This section describes how I searched 16 crystals of space group R32 for a formation energy of -2.9926 eV/atom (within 0.1000 eV/atom), computing the formation energy for each candidate in turn with LDA in GPAW 26.7.0.

Each candidate's volume per atom was already available from earlier calculations. I list them here.

<table>
<tr><th>candidate</th><th>volume per atom (Å³)</th></tr>
<tr><td>Au5Sb</td><td>17.9</td></tr>
<tr><td>Ni3Se2</td><td>14.1</td></tr>
<tr><td>YGaO3</td><td>11.7</td></tr>
<tr><td>AlInO3</td><td>10.3</td></tr>
<tr><td>Au5Sn</td><td>17.6</td></tr>
<tr><td>AlGaO3</td><td>9.1</td></tr>
<tr><td>Ni3S2</td><td>12.5</td></tr>
<tr><td>VW2N3</td><td>9.3</td></tr>
<tr><td>Au5Pd</td><td>16.4</td></tr>
<tr><td>LaYAl2O6</td><td>10.2</td></tr>
<tr><td>ScGaO3</td><td>10.4</td></tr>
<tr><td>Zr3Ti3Hg2</td><td>18.4</td></tr>
<tr><td>Zr3Nb3Hg2</td><td>18.9</td></tr>
<tr><td>LaLuAl2O6</td><td>10.2</td></tr>
<tr><td>Nb3V3Sn2</td><td>16.1</td></tr>
<tr><td>LaYCo2O6</td><td>10.1</td></tr>
</table>

Among crystals of space group R32, a larger volume per atom has mostly gone with a higher formation energy in earlier results, and I chose candidates accordingly. The formation energy of Au5Sb, the first candidate, is 0.0239 eV/atom. Because this is too high, I picked ScGaO3 next, with a smaller volume per atom (10.4 Å³). The calculation yields -3.0126 eV/atom. That is within the tolerance of the target, and I stopped the search at this crystal.